## The density of crystals of three elements: finding a suitable crystal

Among 8 crystals of three elements, we seek one whose density is 5.1 g/cm³, to within 0.1 g/cm³. Each candidate is calculated in turn with PW91, using SIESTA.

For all candidates, the mean atomic mass is known in advance. The values are as follows.

```
candidate              mean atomic mass (u)
Mg3ZnO4 (Amm2)                        25.29
Cd4HgTe5 (R3m)                       128.82
MgCd2S3 (P3m1)                        57.55
LiNbO3 (R3c)                          29.57
WMoO6 (Fm-3m)                         46.97
CoNiSi2 (Pmn2_1)                      43.45
ZnNiSb (half-Heusler)                 81.94
GeSe4C (Cc)                           66.75
```

The choice is guided by a tendency seen in earlier results for crystals of three elements: a higher mean atomic mass mostly goes with a higher density.

The search starts at MgCd2S3, whose calculated density is 3.8 g/cm³. As the result is too low, we proceed to ZnNiSb, whose mean atomic mass of 81.94 u is higher. The calculation gives 7.7 g/cm³. A linear estimate from the last two results places the target near a mean atomic mass of 65.68 u. The closest remaining candidate is GeSe4C, with 66.75 u. It yields 4.0 g/cm³. Let us summarize the search. Following its rule and the results gathered, one expects the desired crystal to have a mean atomic mass no lower than 66.75 u and no higher than 81.94 u. Inspection of the remaining candidates shows that none has a mean atomic mass in this interval, so the search yields no crystal. For comparison, GeSe4C gave the closest value, 4.0 g/cm³, over the three runs carried out.